## Which of the crystals that contain tin has the wanted volume per atom?

Here it is shown how one of 16 crystals that contain tin can be found with a volume per atom within 0.600 Å³ of 25.449 Å³. Each calculation is made with rev-vdW-DF2 in VASP and covers a single candidate.

For all candidates, the mean atomic mass is known in advance. It is given in the table below.

```
candidate,structure,mean atomic mass (u)
TiSn2Se3S3,P3m1,68.7
TiSn3S8,Pm,55.0
GeSn3Se4,Cmc2_1,93.1
WSn2Se3S3,P3m1,83.8
TiTaSn2O6,Pmm2,56.2
Nb2PtSnSe8,P3m1,94.3
Ge2Sn2SeS7,P3m1,57.2
MgCuSn2H6,Amm2,33.1
GeSnS4,P-3m1,53.3
Sn4Te6SeS,P3m1,112.6
Ge3SnTeSe3,Pm,87.6
MnSnS3,R3m,54.0
Sn4Se7S,P3m1,88.3
NiSnP2Se6,C2,71.3
MgGe2SnO4,Cm,44.0
Ge2SnTe2Se,P3m1,99.7
```

For crystals that contain tin, the mean atomic mass and the volume per atom have mostly risen together in earlier results: a higher mean atomic mass went with a larger volume per atom. The next candidate is chosen on this basis. A value of 12.970 Å³ is obtained for TiTaSn2O6, the first candidate. The value is too low. The next candidate is therefore Sn4Te6SeS, whose mean atomic mass of 112.6 u is higher, and 29.572 Å³ is found for it. From the last two results, a straight line suggests a mean atomic mass of about 98.6 u. The candidate closest to this is Ge2SnTe2Se, with 99.7 u, and a value of 27.603 Å³ is found. The next candidate is chosen with a straight line through the last two results, which meets the target at a mean atomic mass of about 85.6 u. This is closest to WSn2Se3S3 (83.8 u), which gives 22.768 Å³. By a linear estimate through the last two points, a mean atomic mass of about 92.6 u would be needed. Of the candidates not yet calculated, GeSn3Se4 comes nearest, at 93.1 u, and its result is 26.397 Å³. A linear estimate from the last two results gives a mean atomic mass of about 90.7 u for the target. Among those left, Sn4Se7S is nearest with 88.3 u. It gives 25.846 Å³. With this crystal the target is reached, so no further candidates need to be calculated.